Runs with PET-OMat-S in UPET are used to pin down the strain along [001] under uniaxial stress at which the transverse strain of KZnF3 (cubic perovskite) equals 0.46 %, to within 0.06 %. The set-up allows -2, -1, +1 and +2 % only, so any answer has to come from one of these.

At +1 % the calculation returns −0.28 %.

Because a crystal that is stretched in one direction usually shrinks across it, and the current value is too low, −1 % is the setting to try next. It gives 0.29 %.

By a linear estimate the target sits at about −1.6 %, so the next run is at the nearest available setting, −2 %. Result: 0.59 %.

Closing this one unmatched. −2 % is the closest result (0.59 %), but like its neighbour it sits outside the tolerance. Since 0.46 % lies between the results for −2 % and −1 %, a straight-line estimate puts it at about −1.6 %.